At which biaxial strain in the (001) plane does the elastic constant C33 of GaInP2 (P-4m2) reach 92.27 GPa, within 2.00 GPa? Calculations with PBEsol in Quantum ESPRESSO can answer this. Runs were possible at a fixed set of settings only. These were -1.5, 0, +1.5 and +3 %.

At 0 %, the calculation gives 113.71 GPa.

That is too high. One run does not show which way to go, so we try +3 %. It gives 92.16 GPa.

The value is within the tolerance. No further runs are needed.

The runs suggest, by interpolation, that 92.27 GPa itself is reached at about +2.98 %.